### Finding the strain along [001] under uniaxial stress that gives Al2SiO5 (P-1) a set density

The aim is to find the strain along [001] under uniaxial stress that gives Al2SiO5 (P-1) a density of 3.661 g/cm³, to within 0.006 g/cm³. We run calculations with PBEsol in VASP to find it. Only the following settings are possible for the runs: -3, -1.5, 0, +1.5 and +3 %.

We start at 0 %. The result is 3.636 g/cm³. It is known that stretching a crystal usually lowers its density. The current value is too low, so the next setting was −3 %. This run gave 3.691 g/cm³. Fitting a straight line to the last two runs, we expect the target at about −1.4 %. We run at −1.5 %, as close as we can get. The result is 3.664 g/cm³. This is within the tolerance, and the search is finished.